Determination of the biaxial strain in the (110) plane at which KLaZrSnO6 (I-4) attains a given volume per atom

The volume per atom of KLaZrSnO6 (I-4) is to be brought to 14.4 Å³, with a tolerance of 0.1 Å³, by varying the biaxial strain in the (110) plane. All values are obtained from CHGNet 0.3.0 calculations in the chgnet package. It is assumed that runs are possible at -2, -1, 0, +1 and +2 % and at no other settings.

At -2 %, the calculation yields 13.7 Å³.

It is known that stretching a crystal usually gives it more volume. With the current value too low, the setting is therefore moved to 0 %, and 14.0 Å³ is obtained.

From a linear estimate based on the last two results, the target should be reached near +2.7 %. The run is therefore made at +2 %, the closest setting available, and 14.4 Å³ is obtained.

Since this lies within the tolerance, no further run is needed.